Task: find the biaxial strain in the (001) plane at which YSc2InN4 (P4/mmm) has a volume per atom of 12.51 Å³ (tolerance 0.03 Å³). Calculations are run with r2SCAN in VASP. Calculations can be carried out at -1, 0, +1 and +2 % and at no other settings.

A first run at 0 % gives 12.67 Å³.

Result so far: too high. It is known that stretching a crystal usually gives it more volume. Accordingly, −1 % was run next and gave 12.50 Å³.

The result lies within the tolerance of the target, so the search was ended after two runs.